## Screen of crystals of three elements by Debye temperature

For 14 crystals of three elements, the question is which one has a Debye temperature of 187.44 K, give or take 20.00 K. The Debye temperature of each candidate is calculated in turn with r2SCAN in VASP 6.6.1. From earlier calculations, the candidates have the following values of the mean nearest-neighbour distance.

\begin{tabular}{lr}
\hline
candidate & mean nearest-neighbour distance (Å) \\
\hline
BaAlGa (P-6m2) & 2.9396 \\
SnPb2S3 (P-3m1) & 2.9496 \\
Cs4TeS (R-3m) & 3.6049 \\
ScSbO3 (R3m) & 2.0130 \\
Y4As2S3 (P-6m2) & 2.7486 \\
K2PtCl4 (P4/mmm) & 2.5768 \\
Pb4Te3Se (Pmmm) & 3.1918 \\
Ga3SbP2 (P3m1) & 2.4012 \\
Hf3VC4 (Pm-3m) & 2.2676 \\
In4Sb3As (P-4m2) & 2.7772 \\
GeSn3O8 (Cmmm) & 1.9693 \\
Ga2InP3 (P3m1) & 2.3851 \\
CaTiO3 (cubic perovskite) & 2.0890 \\
ZrHfC2 (P4/mmm) & 2.3366 \\
\hline
\end{tabular}

For crystals of three elements, earlier results suggest that the Debye temperature is mostly lower where the mean nearest-neighbour distance is larger. Candidates are chosen with this in mind.

The first candidate is Ga2InP3, and its Debye temperature comes out as 390.58 K. Too high. The search turns to In4Sb3As, whose mean nearest-neighbour distance of 2.7772 Å is larger, and finds 211.39 K. With the result too high, BaAlGa follows, having a larger mean nearest-neighbour distance of 2.9396 Å. It gives 271.82 K. Contrary to the rule of thumb, BaAlGa took the value further from the target. Clearly mean nearest-neighbour distance does not decide everything, and the search continues. Since the value is above the target, a candidate with a larger mean nearest-neighbour distance is chosen: Pb4Te3Se, at 3.1918 Å. Its result is 187.31 K. With this result, the search has found its crystal.